Calculations with rVV10 in the unnamed code serve to determine the biaxial strain in the (0001) plane at which WMoTe2Se2 (P3m1) reaches a minimum direct gap of 0.33 eV, within 0.01 eV. Calculations can be carried out only at the following settings: 0, +0.75, +1.5 and +2.25 %.

Starting at 0 %, the result is 0.49 eV.

With the first run at the end of the available range and its result too high, all remaining candidates lie on one side. +0.75 % is tried next and gives 0.43 eV.

Using a straight line through the last two runs, the estimate is about +2.00 %. The nearest setting, +2.25 %, yields 0.31 eV.

Since the results at +0.75 % and +2.25 % bracket the target, +1.5 % is tried next and gives 0.37 eV.

Since +1.5 % and +2.25 % are adjacent settings whose results enclose the target of 0.33 eV, no further setting can be tried, and neither result is within the tolerance. The closest value is 0.31 eV, from +2.25 %. By linear interpolation, the target would be reached at about +2.00 %.